# Which strain along [1-100] under uniaxial stress yields the wanted volume per atom for CoCu (NiAs type)

Task: find the strain along [1-100] under uniaxial stress at which the volume per atom of CoCu (NiAs type) reaches 11.541 Å³, within 0.005 Å³. Calculations with MACE-MPA-0 in MACE 0.3.16 answer this. The available settings are -0.8, 0, +0.8 and +1.6 %, and nothing in between can be run.

At 0 %, the first result is 11.477 Å³.

Current value: too low. It is known that stretching a crystal usually gives it more volume. Accordingly, +1.6 % comes next and gives 11.541 Å³.

This lies within the tolerance. Done in two runs.